We seek the pressure that brings the minimum direct gap of CdTe (zinc blende) to 0.64 eV, within 0.01 eV, using PBEsol calculations in Quantum ESPRESSO 7.5. Only the settings 0, 1, 2 and 4 GPa are available for calculation.

The first run is at 4 GPa and gives 0.88 eV. Since the first run already sat at an end of the range and came out too high, every remaining candidate lies on one side of it. Next: 1 GPa. Result: 0.71 eV. A straight line through the last two runs reaches the target at about −0.2 GPa. The nearest available setting is 0 GPa, which gives 0.64 eV. This is close enough to the target, and the search ends here after three runs.